A target effective electron mass among crystals that contain potassium

Using PBE in FLEUR, we calculate the effective electron mass of 9 crystals that contain potassium one at a time until one lies within 0.010 mₑ of 0.240 mₑ. Before the calculations, each structure was relaxed using PBEsol.

For each candidate the band gap is already known from previous calculations, as shown below.

| candidate | band gap (eV) |
|---|---|
| KMgF3 (cubic perovskite) | 7.33 |
| Cs3KCl4 (Pm-3m) | 4.82 |
| CsK3Cl4 (Pm-3m) | 4.71 |
| K2CuAsCl6 (Fm-3m) | 0.45 |
| K2Te (antifluorite) | 2.25 |
| K4CdAs2 (R-3m) | 0.71 |
| Rb2KAu3Sb2 (R-3m) | 1.09 |
| Rb2KBiF6 (Fm-3m) | 4.78 |
| KAlAgF5 (Pmmm) | 3.21 |

Within crystals that contain potassium, earlier results show that the effective electron mass is mostly larger when the band gap is larger. Candidates are chosen with this in mind.

The first candidate is KAlAgF5. Its effective electron mass comes out as 0.651 mₑ. The result exceeds the target. We pick a crystal with a smaller band gap, Rb2KAu3Sb2 at 1.09 eV, and obtain 0.291 mₑ. Drawing a straight line through the last two results gives a band gap of about 0.79 eV for the target. Next, then, is K4CdAs2 (0.71 eV), with 0.236 mₑ. This crystal is the one that was looked for, and the search ends.